Which of these 9 crystals of space group P4/mmm that contain silicon has a density of states near the Fermi level of 0.345 states/eV per atom, within 0.020 states/eV per atom? We find out by calculating one candidate after another with PBEsol in Quantum ESPRESSO.

For every candidate, the mean nearest-neighbour distance is available from earlier calculations. They are listed below.

```
candidate  mean nearest-neighbour distance (Å)
Sc2ZnSi                                  2.829
NiRuSi2                                  2.453
ZnGa2SiO6                                1.917
NbWSi4                                   2.634
HfNiSi2                                  2.679
HgRu2Si                                  2.576
VWSi2Ge2                                 2.557
ZnAl2SiO6                                1.905
CoNiSi4                                  2.301
```

In earlier results for crystals of space group P4/mmm that contain silicon, mean nearest-neighbour distance and density of states near the Fermi level mostly rise together: a larger mean nearest-neighbour distance, a higher density of states near the Fermi level. That tells us where to look.

1. First candidate: ZnGa2SiO6. Its density of states near the Fermi level comes out at 0.310 states/eV per atom.
2. Too low, so we go to a larger mean nearest-neighbour distance: CoNiSi4 (2.301 Å), which gives 0.185 states/eV per atom.
3. That is further off, although the mean nearest-neighbour distance of CoNiSi4 pointed the other way. So the mean nearest-neighbour distance is only a guide. The search continues. Since that is too low, we pick a crystal with a larger mean nearest-neighbour distance, namely NiRuSi2 at 2.453 Å. It gives 0.341 states/eV per atom.

With 0.341 states/eV per atom, NiRuSi2 is within the tolerance. Done after three runs.